This study addressed the share of Pt replaced by Ni required for a distance to the site's neighbours of 2.7069 Å in Pt2Si (P-62m), within 0.0020 Å. The distance to the site's neighbours was calculated with HSE06 using the unnamed code. Only the settings 0, 5.56, 8.33 and 16.67 % were available for the calculations.

A first calculation was performed at 8.33 % and yielded 2.7138 Å. The value so far was too high, so a second calculation was performed at 5.56 % to determine the direction. This gave 2.7195 Å.

The last step went in the wrong direction, so the next run was made on the other side, at 16.67 %. It gave 2.7077 Å. The target of 2.7069 Å was thus met within the tolerance, and no further runs were made.